The search covers 11 single layers and seeks an electron affinity of 2.8 eV, within 0.1 eV. Each step is one PBE calculation in GPAW 26.7.0. Structures had been relaxed with r2SCAN before these calculations.

Known band gaps of the candidates, from earlier calculations:

| candidate | band gap (eV) |
|---|---|
| Al6Se5S | 1.957 |
| WMoSeS3 | 1.646 |
| ZrSn2S6 | 0.930 |
| CaMg2Cl6 | 5.607 |
| Cr2AsPS8 | 0.405 |
| GaInTe2 | 1.517 |
| Bi2Sb4Te3Se6 | 0.733 |
| In2Sb4Te3Se6 | 0.324 |
| InTe | 1.460 |
| Mg2ZnCl6 | 5.053 |
| Ga2InTe3 | 1.511 |

Since earlier results for single layers mostly pair a larger band gap with a smaller electron affinity, the search is guided by the band gap.

Starting with Cr2AsPS8, the calculation gives 5.4 eV.

To lower the result, the next crystal has a larger band gap: CaMg2Cl6, 5.607 eV, giving 2.8 eV.

The search is over: this is the crystal sought. Total: two runs.